The task: among 8 crystals that contain zinc, find a crystal with a longitudinal speed of sound of 3.0 km/s, within 0.1 km/s. UPET 0.3.1 with PET-OMAD-S calculates one candidate after another.

The table below lists the mean atomic mass of each candidate, which is already known:

```
candidate,structure,mean atomic mass (u)
YZnPb,half-Heusler,120.50
Zn2Cd2TeSeS2,Fmm2,78.28
ZnCu3S4,P-43m,48.03
Zn2GeSnP4,I-4,55.75
Zn2P3C2N,Cc,32.71
Zn2CdSe3,I-4m2,80.01
Mg2Zn3Te3Se2,R3m,78.55
Zn3Ag5,Amm2,91.94
```

Among crystals that contain zinc, a higher mean atomic mass mostly goes with a lower longitudinal speed of sound, as earlier results show. The search uses this to choose its candidates. A first calculation for Mg2Zn3Te3Se2 yields 3.8 km/s. The result lies above the target. We therefore turn to YZnPb, whose mean atomic mass of 120.50 u is higher, and obtain 3.0 km/s. With this result, the search has found the crystal it needs.